This entry tracks the search for the strain along [010] under uniaxial stress that brings the density of BiSbSe3 (Pnma) to 7.053 g/cm³, within 0.004 g/cm³, using PET-OMat-S+D3(BJ) calculations in UPET 0.3.1. We only have calculations at -3, -2, -1 and 0 %, so those are the settings to choose from.

The search begins at 0 %, with a result of 7.029 g/cm³. So far the result is too low. We know that stretching a crystal usually lowers its density, so the search moves to -2 %. That run gives 7.083 g/cm³. A straight line through the last two runs reaches the target at about -0.9 %. The nearest available setting is -1 %, which gives 7.055 g/cm³. That result is within the tolerance, which ends the search.

Below is every run from this entry, sorted by when it was made.

```
strain (%)  density (g/cm³)
0                     7.029
-2                    7.083
-1                    7.055
```